### The volume per atom of GaAlN2 (P3m1) as a function of the strain along [11-20] under uniaxial stress

Calculations with VASP, using LDA, are employed to determine the strain along [11-20] under uniaxial stress at which the volume per atom of GaAlN2 (P3m1) equals 10.690 Å³ to within 0.006 Å³. Calculations are, however, available only at -2.25, -1.5, -0.75 and 0 %, so the answer must be drawn from these settings alone.

We begin at -0.75 %, which gives 10.653 Å³.

It is known that stretching a crystal usually gives it more volume. As the result obtained so far is too low, the search moves accordingly to 0 %, where the value is 10.694 Å³.

With the target met to within the tolerance, nothing further is required.

The runs, interpolated, suggest that 10.690 Å³ itself corresponds to approximately -0.073 %.